**How the minimum direct gap of Mg2SiSnN4 (I-4) responds to biaxial strain in the (001) plane**

This search looks for the biaxial strain in the (001) plane that brings the minimum direct gap of Mg2SiSnN4 (I-4) to 2.45 eV. A deviation of up to 0.01 eV is accepted. All runs use PBE+D3(BJ) in VASP. Before these calculations, all structures had been relaxed with PBEsol. Calculations could be carried out at 0, +1.5, +3 and +4.5 % and at no other settings.

Run one is at 0 %, with a result of 2.47 eV. Since the first setting lies at one end of the range, a result that is too high leaves only one side open. The search moves to +3 %. This run gives 2.36 eV. The target lies between the results at 0 % and +3 %. The next run is at +1.5 %, between them. It gives 2.45 eV. This value meets the target of 2.45 eV within the tolerance. The search is complete.